The aim is to find, among 10 crystals of two elements, one with a band gap of 4.177 eV within 0.090 eV. Candidates are calculated one by one using BEEF-vdW in VASP.

For reference, the table below lists the formation energy of every candidate, taken from earlier calculations.

```
candidate	structure	formation energy (eV/atom)
NbAs	I4_1md	-0.63
HfO2	P2_1/c	-3.59
V2O5	C2/c	-2.24
InO	I4/mmm	-1.36
TiO2	I4_1/amd	-3.09
Ta2O5	Cmmm	-2.87
Ti3Pd	Pm-3n	-0.30
Ti3Ir	Pm-3n	-0.55
NiN	zinc blende	0.53
In2Co	P4/mmm	0.08
```

Among crystals of two elements, a higher formation energy has mostly gone with a smaller band gap in earlier results. The search uses this to decide which candidate to try.

First, InO is calculated, giving 0.332 eV. As the value falls short of the target, a crystal with a lower formation energy is chosen next. This is HfO2, at −3.59 eV/atom, and the result is 4.137 eV. This crystal meets the target of 4.177 eV, which concludes the search after two runs.